Using MACE with MACE-MPA-0, the search determines the share of O replaced by S at which the formation energy of CaZnO2 (Pmmn) equals -2.2565 eV/atom, within a tolerance of 0.0500 eV/atom. The available settings are 0, 25, 50, 75 and 100 %, and runs at any other setting are not possible.

The search begins at 100 %, where the calculation gives -1.2752 eV/atom. With the starting setting at the edge of what is available and its result above the target, the search can only proceed in one direction. It moves to 75 %, where the calculation returns -1.4224 eV/atom. The value approached the target but did not reach it, so the next run is made further along, at 50 %, giving -1.5902 eV/atom. Since the last change helped but fell short, the setting is pushed further to 25 %. The result there is -1.8618 eV/atom. The direction of the last step was right but its size was too small, so 0 % is tried next and gives -2.2374 eV/atom. The result is within the tolerance, so the workflow accepts it and stops the search.